Screening of crystals of space group Imm2 for a target longitudinal speed of sound

Question: which of 17 crystals of space group Imm2 has a longitudinal speed of sound of 7.2 km/s, within 0.2 km/s? The longitudinal speed of sound is calculated with MACE-MPA-0 in MACE, one candidate at a time. The following table gives the mean atomic mass, known beforehand, for every candidate.

```
candidate,mean atomic mass (u)
Ti3MoN2,45
Zr3MoN2,66
Na2In2SeO3,50
BaSrCa2Sb2O,81
YSc3InN5,41
Hf3MoN2,110
In3Ag2Au3Pd4,131
TaNbP2,84
B3PN2,15
Ge9Sn,77
TaVWC3,75
Ga5As3P2,64
AlGa4As5,68
CaMg3CdO5,31
GaIn2Sb3,111
Al3CoNi,40
Ta3WN4,98
```

For crystals of space group Imm2, earlier results indicate that the longitudinal speed of sound is mostly lower when the mean atomic mass is higher. This is used to select candidates.

Run 1: B3PN2, longitudinal speed of sound 10.5 km/s. Above target, so the next choice is TaVWC3, with a higher mean atomic mass of 75 u. It yields 6.7 km/s. Too low. Moving to a lower mean atomic mass, AlGa4As5 (68 u) is calculated next and gives 4.9 km/s. Contrary to the rule, AlGa4As5 lies further from the target than the previous candidate, so the mean atomic mass does not determine the result alone. Since the result falls short of the target, the search turns to CaMg3CdO5, whose mean atomic mass is lower, at 31 u. Its result is 7.2 km/s. This is within the tolerance of the target, so this crystal is the one sought.